### Selecting from crystals that contain boron by maximum zone-centre phonon frequency without LO shift

For 10 crystals that contain boron, the question is which one has a maximum zone-centre phonon frequency without LO shift of 597.52 cm⁻¹, give or take 30.00 cm⁻¹. The maximum zone-centre phonon frequency without LO shift of each candidate is calculated in turn with LDA in VASP.

From earlier calculations, the candidates have the following values of the mean nearest-neighbour distance.

\begin{tabular}{lr}
\hline
candidate & mean nearest-neighbour distance (Å) \\
\hline
BN (wurtzite) & 1.55 \\
AlBN2 (P-6m2) & 1.65 \\
AuBS2 (I-42d) & 2.06 \\
LaB6 (Pm-3m) & 1.84 \\
AlBP2 (P-6m2) & 2.09 \\
AlBAs2 (P-6m2) & 2.17 \\
KAg2BN2 (I4/mmm) & 1.93 \\
AlB2 (P6/mmm) & 1.93 \\
GaBSbP (P3m1) & 2.13 \\
InBN2 (P-4m2) & 1.76 \\
\hline
\end{tabular}

For crystals that contain boron, earlier results suggest that the maximum zone-centre phonon frequency without LO shift is mostly lower where the mean nearest-neighbour distance is larger. Candidates are chosen with this in mind.

1. A first calculation for KAg2BN2 yields a maximum zone-centre phonon frequency without LO shift of 1687.35 cm⁻¹.
2. Too high. The search turns to AlBAs2, whose mean nearest-neighbour distance of 2.17 Å is larger, and finds 580.43 cm⁻¹.

That makes it the crystal sought, and the search stops after two runs.